Target: a volume per atom of 11.479 Å³ for TaSi2C3 (P3m1), within 0.020 Å³. Setting varied: biaxial strain in the (0001) plane. Method: r2SCAN in the unnamed code. For this question, the choice is limited to -2.4, -1.6, -0.8 and 0 %, since those are the only settings at which runs are possible.

Starting at 0 %, we obtain 11.617 Å³.

At this point the result is too high. It is known that stretching a crystal usually gives it more volume. Following that, the next run uses -0.8 %, and the value there is 11.475 Å³.

That meets the target within the tolerance, which ends the search after two runs.

By interpolation between the runs, the value would hit 11.479 Å³ exactly at roughly -0.777 %.